The goal is a volume per atom of 26.36 Å³ for Ge3Sn (P-3m1), with a tolerance of 0.06 Å³, and the setting we vary is the biaxial strain in the (0001) plane. Each run is a PBEsol calculation in the unnamed code. The set of possible runs is limited to -1.6, -0.8, 0, +0.8 and +1.6 %.

So first we try 0 %. That gives 25.67 Å³. The value so far is too low. We know that stretching a crystal usually gives it more volume, so the next setting should lie on the side that corrects this. That points to +0.8 %, which gives 26.01 Å³. Using a straight line through the two latest runs, we'd expect the target at about +1.62 %. We run the nearest setting, +1.6 %, and get 26.33 Å³. So the result falls within the tolerance, and the search is finished after three runs.